**Finding a crystal with a chosen mean nearest-neighbour distance among crystals of space group F222**

SevenNet-l3i5 calculations in SevenNet, one candidate at a time, are used to find which of 14 crystals of space group F222 has a mean nearest-neighbour distance of 2.6503 Å to within 0.0300 Å.

The mean atomic mass is already known for every candidate:

| candidate | mean atomic mass (u) |
|---|---|
| Al4WMo | 64.62 |
| ZrFeN2Cl | 42.11 |
| TiVGe4 | 64.89 |
| TiSiGe | 49.53 |
| VSiGe | 50.55 |
| CuAuHg2Si2 | 119.64 |
| VAlCu4O6 | 35.68 |
| TiVSi4 | 35.19 |
| HfTaSi4 | 78.63 |
| TiTaSi2Ge2 | 71.71 |
| Na4VAlO6 | 22.16 |
| K4NbVAg2S8 | 48.28 |
| HfTiSi4 | 56.45 |
| TiNbSi4 | 42.19 |

For crystals of space group F222, earlier results link mean atomic mass and mean nearest-neighbour distance: where the mean atomic mass is higher, the mean nearest-neighbour distance is mostly larger as well. This sets the order of the search.

1. Run 1, TiVSi4: 2.5053 Å.
2. Too low, so a crystal with a higher mean atomic mass is next: TiSiGe (mean atomic mass 49.53 u). It gives 2.5868 Å.
3. A straight line through the last two results puts the target at a mean atomic mass of about 60.70 u. Nearest remaining: Al4WMo (64.62 u), which gives 2.6556 Å.

This crystal meets the target within the tolerance. The search stops here.